This section describes a search for the biaxial strain in the (0001) plane that brings the Fermi velocity of Cd (hcp) to 11.77 ×10⁵ m/s, with a tolerance of 0.06 ×10⁵ m/s. All runs use PBE in Elk. The available settings are limited to -2, -1, 0 and +1 %, and no runs are possible at other values.

Starting at 0 %, the first result is 12.24 ×10⁵ m/s.

The result is too high, and one run does not show which way the setting should be changed. A second run is therefore made at -2 %, giving 12.91 ×10⁵ m/s.

The last two runs are joined by a straight line, which meets the target at roughly +1.4 %. A run at +1 %, the nearest available setting, yields 11.74 ×10⁵ m/s.

At +1 %, the calculated value of 11.74 ×10⁵ m/s is sufficiently close to the target, so no further runs are needed.